The target is a density of 7.843 g/cm³ for Mn6GeSnC2 (P4/mmm), to within 0.008 g/cm³. Runs with PBE in GPAW at different values of the strain along [001] under uniaxial stress are used to locate it. We were able to run the calculations at 0, +1, +2 and +3 %, and at no other settings.

Starting at 0 %, we obtain 7.942 g/cm³. With the value too high, the choice of the next setting follows from the fact that stretching a crystal usually lowers its density. Accordingly, +2 % is tried next, and it yields 7.838 g/cm³. This is within the tolerance, and the search ends with two runs in total. An interpolation between the calculated points places the exact value of 7.843 g/cm³ near +1.90 %.